### The biaxial strain in the (11-20) plane needed for a target band gap in Al2AsP (R3m)

We want the biaxial strain in the (11-20) plane at which Al2AsP (R3m) has a band gap of 1.366 eV, to within 0.007 eV. To find it we run PBE in CP2K at several settings. Runs are possible only at 0, +0.75, +1.5 and +2.25 %.

We start at 0 % and get 1.464 eV. With the first run at an end of the range and its value too high, there is just one side left to search. Next in line is +0.75 %, giving 1.415 eV. A linear estimate from the last two runs points to about +1.50 %. We run at the closest available setting, +1.5 %, and get 1.367 eV. That meets the target of 1.366 eV within the tolerance, so no further runs are needed.